## Finding a target effective electron mass among crystals of space group R-3m

The task is to find, among 15 crystals of space group R-3m, one with an effective electron mass of 0.295 mₑ, within 0.020 mₑ. Candidates are calculated one by one with LDA in SIESTA 5.4.2. We start from known values. Earlier calculations give the following minimum direct gap for the candidates:

```
candidate,minimum direct gap (eV)
SrCN2,4.198
Na3LiO2,1.136
YAgO2,3.046
CaP2C,0.508
Li4PCl,0.583
YAlN2,1.960
Al4C3,1.976
Mg2ZnCdO4,2.014
RbBiS2,1.624
SrPbSe2,1.440
ZrNCl,2.062
ScInN2,2.690
SiSn3S8,0.819
KYS2,2.691
KYSe2,2.543
```

In crystals of space group R-3m, the effective electron mass is mostly larger where the minimum direct gap is larger. Earlier results show this, and we use it to choose.

The search begins with Na3LiO2, whose effective electron mass is 0.326 mₑ. Since the result is too high, the next candidate has a smaller minimum direct gap. This is SiSn3S8, with 0.819 eV. Its result: 0.401 mₑ. The result for SiSn3S8 moved away from the target. This goes against the rule of thumb. So the minimum direct gap is not all that counts. The search goes on. Since the result is too high, the next candidate has a smaller minimum direct gap. This is CaP2C, with 0.508 eV. Its result: 0.171 mₑ. Draw a straight line through the last two results. The target falls at a minimum direct gap of roughly 0.676 eV. Next: Li4PCl, with 0.583 eV. It gives 0.309 mₑ. The result is within the tolerance. The search ends with this crystal.